**Finding the strain along [0001] under uniaxial stress that gives In2SeS (R3m) a set minimum direct gap**

Using r2SCAN+D3(BJ) in GPAW, we searched for the strain along [0001] under uniaxial stress giving a minimum direct gap of 0.928 eV for In2SeS (R3m), to within 0.010 eV. Before these calculations, the crystal structures were relaxed with PBE+D3(BJ). Only the settings -1.5, -0.75, 0, +0.75 and +1.5 % were accessible to the calculations.

Starting at 0 %, we obtained 0.870 eV. The result fell short of the target. To find the direction, a second run followed at +1.5 %, which gave 0.982 eV.

From a straight line through the last two points, the target lay at about +0.78 %. The run at +0.75 %, the nearest setting, gave 0.927 eV. It was within the tolerance, so the search stopped there.